The following question is considered: at which share of Sb replaced by N is a bulk modulus of 135.2 GPa obtained for InSb (zinc blende), within 5.0 GPa? It is answered by calculations with PBEsol in VASP 6.6.1. The settings open to calculation are restricted to 0, 25, 75 and 100 %.

At 0 %, the first run yields 42.8 GPa.
The first run was made at the outermost setting available, and the value it gave lies below the target. Only settings on one side therefore remain, and the next run is made at 75 %, which gives 93.5 GPa.
Although the value moved towards the target, it did not reach it. The setting is therefore taken further, to 100 %, which gives 135.0 GPa.
At 100 %, a value of 135.0 GPa is obtained, which meets the target. In all, three runs were required.